The search covers 12 crystals of space group Cm that contain oxygen. The target is an effective hole mass of 2.043 mₑ with a tolerance of 0.100 mₑ, and each candidate is calculated singly with r2SCAN in VASP.

Previous calculations have determined the band gap of all candidates. The table gives these results.

| candidate | band gap (eV) |
|---|---|
| PbSb2S3O3 | 2.23 |
| SiGeN2O | 4.28 |
| Hf2Si2SO7 | 3.88 |
| Ta4Nb2O15 | 3.20 |
| MgZn3Cd2O6 | 0.96 |
| GaBiO3 | 2.61 |
| AlIn3O6 | 1.75 |
| MgZnAl4O8 | 4.08 |
| ZrHfGe2O8 | 4.25 |
| MgZn7O8 | 1.53 |
| LiZrTiBiO6 | 3.22 |
| Al2Ga2SiO8 | 4.13 |

Among crystals of space group Cm that contain oxygen, the band gap and the effective hole mass mostly rise together, according to earlier results. The search uses this relation.

1. Al2Ga2SiO8 is calculated first. The result is 3.726 mₑ.
2. Since the result is too high, a candidate with a smaller band gap is chosen. AlIn3O6 has a band gap of 1.75 eV and gives 1.503 mₑ.
3. Fitting a straight line through the last two results points to a band gap of about 2.33 eV. PbSb2S3O3 is the closest candidate left, at 2.23 eV, and gives 1.255 mₑ.
4. For PbSb2S3O3, the value moved the wrong way. The band gap alone does not determine the result. Further candidates are examined. Since the result is too low, a candidate with a larger band gap is chosen. Ta4Nb2O15 has a band gap of 3.20 eV and gives 2.013 mₑ.

This crystal meets the target of 2.043 mₑ within the tolerance. Four runs were needed in total.